At what biaxial strain in the (001) plane does ZnCd2S3 (I-4m2) reach a mean nearest-neighbour distance of 2.4856 Å, to within 0.0020 Å? I run PBE calculations in GPAW 26.7.0 to answer that. The available runs cover -3, -1.5, 0, +1.5 and +3 %, with nothing in between.

The first run, at 0 %, gives 2.4678 Å.

So far the value comes out too low. I choose +1.5 % next because stretching a crystal usually moves its atoms apart, and it gives 2.4771 Å.

A straight line through the last two results points to about +2.9 %. I run +3 %, the closest setting available, and it gives 2.4866 Å.

This meets the target 2.4856 Å within the tolerance, so no further runs are needed.

Here are all of those runs in one table, in the order I made them.

| strain (%) | mean nearest-neighbour distance (Å) |
|---|---|
| 0 | 2.4678 |
| 1.5 | 2.4771 |
| 3 | 2.4866 |